A worked search: the density of crystals that contain cobalt

In this example we had 10 crystals that contain cobalt and wanted to find one with a density of 8.5 g/cm³, within 0.2 g/cm³. We calculated the density with PBE in VASP, one candidate at a time.

For every candidate, the mean atomic mass was known in advance. It is given in the table below.

| candidate | structure | mean atomic mass (u) |
|---|---|---|
| In2Co2AgAu | P-6m2 | 108.72 |
| CoPtSiGe | Pm | 88.68 |
| ZrCoAs | P4_2/mmc | 75.03 |
| Fe5CoB6 | Amm2 | 33.58 |
| CoMoGe | P-62m | 75.84 |
| Co2Ni3Pd3Ge8 | Pm | 74.64 |
| CoNiSi4 | P4/mmm | 38.33 |
| HfCo2 | cubic Laves | 98.79 |
| ZnCoTeO | R3m | 66.98 |
| Co5Cu3 | Pmm2 | 60.66 |

We used a trend seen in earlier results for crystals that contain cobalt: those with a higher mean atomic mass mostly had a higher density. This guided which candidate we picked. The first candidate was CoNiSi4, and its density came out as 4.9 g/cm³. Too low. We moved to a crystal with a higher mean atomic mass and chose CoMoGe, at 75.84 u. Its result was 9.2 g/cm³. A straight line through the last two results gave about 69.73 u for the mean atomic mass we needed. The closest candidate still available was ZnCoTeO, at 66.98 u, and it gave 6.6 g/cm³. The last two results defined a straight line, which met the target at a mean atomic mass of about 73.45 u. We chose Co2Ni3Pd3Ge8 (74.64 u) as the closest match and obtained 8.4 g/cm³. This crystal met the target of 8.5 g/cm³ within the tolerance, so we stopped.